We set out to find which biaxial strain in the (0001) plane gives Ba2BiSbO6 (R-3) an in-plane stress of -1.200 GPa, within 0.200 GPa, by calculating with r2SCAN in VASP. Only certain settings are open to the calculations here, namely -1, -0.5, +0.5 and +1 %.

The opening run is made at +0.5 % and returns 1.121 GPa.

At this point the value is too high. It is well established that more stretching needs more tensile stress, so -1 % is the sensible next step. It gives -2.263 GPa.

Drawing a straight line through the two most recent results puts the target near -0.53 %. We run at -0.5 %, the closest setting on offer, and get -1.133 GPa.

That lies within the tolerance, and no further runs are needed.